The question addressed here is at which pressure the band gap of AlB3N4 (Amm2) comes to 2.342 eV, allowing a deviation of 0.007 eV. Calculations with LDA, run in CP2K, are used to answer it. The geometries come from an earlier relaxation with rVV10 and were kept as they were for the present calculations. Runs can be carried out at 0, 0.5, 1, 1.5 and 2 GPa and at no other settings.

A first calculation at 0 GPa returns 2.388 eV. The search began at one end of the settings, where the result turned out too high. Only one direction was left open after that, and the following run, at 0.5 GPa, gave 2.345 eV. With this the search was complete, since the result is within the tolerance.